## Search for a target density among crystals of three elements

Which of 15 crystals of three elements has a density of 6.4 g/cm³, within 0.2 g/cm³? To answer this, the density is calculated for one candidate at a time with PBE in VASP.

Listed below is the mean atomic mass of each candidate, known before the search.

```
candidate  structure  mean atomic mass (u)
BaNi2As2        C2/m                  80.9
HfWS4             Pc                  81.8
Li2TiO3         Immm                  18.3
Ta3SbO10        Pmm2                  58.9
Ta2CN          P-6m2                  97.0
Zn3SO2        Cmc2_1                  43.4
AuB3Sb3           Pm                  85.0
Al6Co2Ni       P-3m1                  37.6
Cd2SnTe3      I4/mmm                 121.1
Hf3TiO8         Amm2                  59.3
Ti4SiGe        P-6m2                  48.7
NbCrP           Pnma                  58.6
Sc3Al2N5        C2/m                  25.9
ZrMoSi2         R-3m                  60.8
Cd3Te2Se          Cm                 111.9
```

Earlier results for crystals of three elements show that those with a higher mean atomic mass mostly have a higher density, and this guides the choice.

First in line is ZrMoSi2. Its calculated density is 5.8 g/cm³. This is too low, so a crystal with a higher mean atomic mass comes next: BaNi2As2, whose mean atomic mass is 80.9 u. It gives 6.6 g/cm³. This crystal is therefore the one sought, and the search ends.